## Selecting from crystals that contain zirconium by mean nearest-neighbour distance

The task: find which of 11 crystals that contain zirconium reaches a mean nearest-neighbour distance of 2.659 Å, within 0.040 Å, calculating one candidate at a time with PBE in CP2K.

For all candidates the mean atomic mass is known beforehand:

| candidate | structure | mean atomic mass (u) |
|---|---|---|
| BaSrZr2Se6 | P-6m2 | 88 |
| Zr3Si3N8 | Pm | 34 |
| ZrVMoSi6 | P2 | 45 |
| Zr4Pt3RuSi4 | Pm | 97 |
| Zr3AlC2 | P6_3/mmc | 54 |
| ZrSiO4 | Imm2 | 31 |
| Zr2TeSO2 | P2_1 | 62 |
| Zr2Ta3NbSn2 | Pm | 132 |
| ZrHfZn2O6 | P4/mmm | 50 |
| Zr4AlIn | P-6m2 | 84 |
| ZrHfO4 | R-3m | 56 |

In earlier results for crystals that contain zirconium, mean atomic mass and mean nearest-neighbour distance mostly rise together, a higher mean atomic mass coming with a larger mean nearest-neighbour distance. The next candidate is chosen accordingly.

The first candidate is Zr3Si3N8, with a mean nearest-neighbour distance of 1.836 Å. The value is too low, so Zr4Pt3RuSi4 is tried next for its higher mean atomic mass of 97 u. It gives 2.570 Å. Too low. Moving to a higher mean atomic mass, the next candidate is Zr2Ta3NbSn2 (132 u), which yields 2.776 Å. After three runs, the search ends without a match. The mean atomic mass sought lies between 97 u and 132 u, and none of the remaining candidates has a value there. The nearest was Zr4Pt3RuSi4's, at 2.570 Å.